The question considered here is which biaxial strain in the (111) plane brings the minimum direct gap of BP (zinc blende) to 2.40 eV, to within 0.04 eV. It is answered by calculations in tblite with GFN1-xTB. Runs were possible at -3.6, -2.4, -1.2 and 0 % only, and the discussion below is confined to these settings.

At -1.2 %, the initial calculation yields a value of 2.98 eV. Because the value is too high and one run does not show which way to move, a second setting, -3.6 %, is tried. The result there is 2.39 eV. The result agrees with the target of 2.40 eV to within the tolerance, so no further runs are required.